We want to find the strain along [0001] under uniaxial stress at which GaInAsN (R3m) has a transverse strain of 0.24 %, to within 0.04 %, using PBE calculations in VASP. Calculations are available only at the following settings: -2, -1, +1 and +2 %.

We begin at -2 % and obtain 0.45 %.

The value so far is too high. Since a crystal that is stretched in one direction usually shrinks across it, the next setting to try is -1 %, which gives 0.22 %.

With that, the target is met within the tolerance, and the search ends.